To find the strain along [010] under uniaxial stress at which the mean nearest-neighbour distance of ZnCd4SeS4 (Cm) is 2.4571 Å, within 0.0004 Å, I ran a series of calculations with PBEsol in GPAW 26.7.0. Runs are possible only at -2.4, -1.2, 0, +1.2 and +2.4 %, so that is the set of settings to choose from.

The first run, at 0 %, gave 2.4535 Å. The value so far was too low, and since stretching a crystal usually moves its atoms apart, the next setting had to lie on the side that corrects this. I chose +1.2 %, which gave 2.4559 Å. The change was in the right direction, only too small, so I moved further to +2.4 %. That gave 2.4579 Å. No setting reached the target in the end. +1.2 % and +2.4 % are neighbours among the available settings, and 2.4571 Å lies between their results, yet neither result falls within the tolerance. The closer of the two is +2.4 %, with 2.4579 Å, and a straight line between them reaches the target at about +1.9 %.